**Matching a desired density within a set of crystals of space group R-3m that contain chlorine**

We wish to identify which of 11 crystals of space group R-3m that contain chlorine comes within 0.100 g/cm³ of a density of 2.483 g/cm³. Each candidate is calculated separately in UPET 0.3.1 with PET-OMAD-S. The table below gives the mean atomic mass of each candidate, which is known in advance.

| candidate | mean atomic mass (u) |
|---|---|
| KNaCl2 | 33 |
| Cs2CdPbBr3Cl3 | 93 |
| K2HCl | 29 |
| Ba2SbCl | 108 |
| Cs4GeSnCl12 | 64 |
| Ba10Br4N5Cl | 90 |
| Ba2NCl | 81 |
| Ga4Cl7 | 48 |
| SrPbCl4 | 73 |
| Ca2PCl | 37 |
| Sn2NCl | 72 |

It helps to know a trend seen in earlier results for crystals of space group R-3m that contain chlorine: a higher mean atomic mass usually comes with a higher density. We rely on this trend when picking candidates. We begin with Ba2SbCl. Its density comes out as 4.645 g/cm³. Because this is too high, the next run is for Cs4GeSnCl12, a crystal with a lower mean atomic mass (64 u). It yields 3.512 g/cm³. Since the value is too high, the next candidate should have a lower mean atomic mass. We take Ga4Cl7 (48 u) and find 3.053 g/cm³. This is too high, so we next choose a crystal with a lower mean atomic mass: Ca2PCl, whose mean atomic mass is 37 u. It gives 2.483 g/cm³. With this result we have found the crystal we were looking for, and no further candidates need to be examined.